## Worked solution: matching the lattice parameter c of ZnO (wurtzite) by choice of pressure

Here I determine the pressure at which ZnO (wurtzite) reaches a lattice parameter c of 5.18 Å, within 0.01 Å, by calculation with r2SCAN in VASP. The settings available to me are 0, 4, 8 and 12 GPa, and nothing in between.

My first calculation is at 0 GPa, and the result is 5.22 Å. 4 GPa is the next setting I try, because the value is too high and pressure usually shortens the lattice parameters. It yields 5.18 Å. The result lies within the tolerance, and I end the search.